We looked for a crystal with an electron affinity of 4.279 eV, give or take 0.100 eV, among 12 films with (001) faces. Candidates were calculated one by one with PBE in VASP 6.6.1. From earlier calculations, the candidates have the following values of band gap:

```
candidate    crystal structure    film  band gap (eV)
SrZrO3(001)               Pnma  11.7 Å           3.77
AlN(001)             rock salt   6.1 Å           3.17
RuTe2(001)                Pa-3   9.7 Å           0.45
MoSBr(001)               F-43m   5.0 Å           0.24
MgGeO3(001)               C2/m  22.9 Å           1.41
SiO2(001)               rutile   5.4 Å           4.12
CaZnF4(001)             I4_1/a   5.6 Å           5.04
SiGeO4(001)             P2_1/c   7.0 Å           2.90
SrMgO2(001)               Pnma  17.1 Å           2.70
NaLuO2(001)           I4_1/amd   5.0 Å           2.80
ZrSiO4(001)             I4_1/a  13.3 Å           3.99
MgTiO3(001)               C2/m  17.8 Å           2.18
```

For films with (001) faces, earlier results point to a rule: a larger band gap usually means a smaller electron affinity. That guides the choice of candidates.

First up is SrMgO2(001). Its electron affinity comes out at 2.845 eV. Too low. We move to a smaller band gap and try RuTe2(001) (0.45 eV), which gives 4.312 eV. That matches the target of 4.279 eV, so the search ends here.